### Matching a required mean nearest-neighbour distance within crystals of two elements

Target: mean nearest-neighbour distance of 2.02 Å (tolerance 0.04 Å). Candidates: 8 crystals of two elements. Method: PBE, VASP 6.6.1, one candidate per run.

The candidates and their known mean atomic mass:

| candidate | mean atomic mass (u) |
|---|---|
| PdGe (Pmma) | 90 |
| SiO2 (P6_3/mmc) | 20 |
| Si3C (P3m1) | 24 |
| Sn3As4 (I-43d) | 94 |
| Ni2Si (Pnma) | 48 |
| TiCu (P4/nmm) | 56 |
| SiC2 (Imm2) | 17 |
| Ti2O3 (Pnma) | 29 |

Among crystals of two elements, a higher mean atomic mass has mostly gone with a larger mean nearest-neighbour distance in earlier results, and the search uses this.

1. Sn3As4 is calculated first. Result: 2.68 Å.
2. The result exceeds the target. The next choice, TiCu, has a lower mean atomic mass of 56 u and gives 2.61 Å.
3. This is too high, so a crystal with a lower mean atomic mass is next: SiC2, with 17 u. It gives 1.69 Å.
4. A straight line through the last two results puts the target at a mean atomic mass of about 31 u. Of the candidates left, Ti2O3 comes nearest, at 29 u, and it gives 2.05 Å.

The result matches 2.02 Å, so this crystal is the one sought. The search ends after four runs.